Determination of the biaxial strain in the (001) plane at which FeCo (CsCl type) attains a prescribed density

The task is to find the biaxial strain in the (001) plane at which the density of FeCo (CsCl type) reaches 8.178 g/cm³, within 0.020 g/cm³. This is answered by calculations with PBE in VASP. Only the settings -2, -1, 0, +1 and +2 % are available for the runs.

The initial calculation at 0 % yields 8.308 g/cm³.

With the value too high, the choice of the next setting follows from physics: stretching a crystal usually lowers its density. The run at +1 % gives 8.229 g/cm³.

The straight line through the two most recent results meets the target at roughly +1.6 %. At +2 %, the nearest setting available, the result is 8.151 g/cm³.

Since +1 % and +2 % are adjacent settings whose results enclose the target of 8.178 g/cm³, and neither lies within the tolerance, no suitable setting exists. The best available is +2 %, giving 8.151 g/cm³. A linear estimate between the two results puts the target at about +1.7 %.